The strain normal to the plane of NbSb2 (C2/m) as a function of biaxial strain in the (010) plane

At what biaxial strain in the (010) plane would the strain normal to the plane of NbSb2 (C2/m) reach 1.1 %, within 0.2 %? Calculations with MACE-MPA-0 in MACE were used to find out. Only a fixed set of settings was available for the simulations: -1.6, -0.8, +0.8 and +1.6 %.

The first run, at +0.8 %, gave -1.1 %. The value so far was too low. Since a crystal that is stretched in a plane usually gets thinner across it, the next run used -1.6 %, which gave 2.1 %. A straight line through the last two runs reached the target at about -0.85 %. The nearest available setting was -0.8 %, which gave 1.0 %. This matched 1.1 % closely enough, and the search was complete.